Calculations at the GLLB-SC level with GPAW 26.7.0 were used to find the pressure for which the band gap of Al2GaAs3 (Imm2) equals 2.43 eV to within 0.01 eV. The structures used here were obtained from a preceding relaxation with PBEsol. The search is limited to the values 0, 1.5, 3, 4.5 and 6 GPa, at which calculations can be performed.

The search was started at 1.5 GPa, where 2.41 eV was found. The value was too low. To establish the direction of the change, a further run was carried out at 4.5 GPa, which gave 2.31 eV.

The last step went in the wrong direction, so 0 GPa, on the other side, was tried next. It gave 2.43 eV. With this value, the target is reproduced within the tolerance, and the search was terminated.